Searching crystals of three elements for a given band gap

The candidates are 8 crystals of three elements. The goal is a band gap of 3.7 eV, within 0.2 eV. Each candidate is calculated separately with r2SCAN0 in the unnamed plane-wave code. PBEsol was used for an earlier relaxation of the crystal structures. The following table lists the mean atomic mass of the candidates, which is already known.

```
candidate         mean atomic mass (u)
LaSO (Cmce)                         62
SrCu2S2 (I4/mmm)                    56
ZrHf3O8 (P-4m2)                     63
CoAgO2 (R-3m)                       50
Li3PO4 (Pmn2_1)                     14
KClO3 (P2_1/m)                      25
HfTiO4 (I4_1/a)                     48
Hf3SnO8 (P-4m2)                     65
```

The choice of candidates is guided by earlier results for crystals of three elements. In these, the band gap is mostly smaller when the mean atomic mass is higher.

Candidate one is SrCu2S2. It yields 2.9 eV.

The value falls short of the target. A crystal with a lower mean atomic mass is chosen next: CoAgO2, at 50 u. It gives 3.8 eV.

The sought crystal has been found. No further candidates are checked.